The goal is a volume per atom of 11.30 Å³ for Ga3AlN4 (Cm), give or take 0.02 Å³. The question is what biaxial strain in the (010) plane gets there. We use SevenNet-l3i5 calculations in SevenNet 0.13.0 to find out. Runs were possible at a fixed set of settings only. These were -3, -2, -1 and 0 %.

We start at 0 %. The result is 11.45 Å³. It is known that stretching a crystal usually gives it more volume. With the value too high, the search turns to -1 %. The result there is 11.30 Å³. The value is within the tolerance. No further runs are needed.